A search over biaxial strain in the (001) plane for the wanted density of TaAlPb2O6 (P4/mmm)

Here is the question. At which biaxial strain in the (001) plane does the density of TaAlPb2O6 (P4/mmm) reach 9.33 g/cm³, within 0.01 g/cm³? We answer it with PBE calculations in SIESTA 5.4.2. The catch is that runs exist for -1, -0.5, 0, +0.5 and +1 % and for nothing in between.

At 0 %, the first run gives 9.44 g/cm³. Right now we are too high. From physics, stretching a crystal usually lowers its density. So the next run should use +0.5 %. That run gives 9.39 g/cm³. Use the last two points for a linear estimate. That gives about +1.10 %. The available setting nearest to it is +1 %, with 9.33 g/cm³. This meets the target 9.33 g/cm³ within the tolerance. No more runs are needed.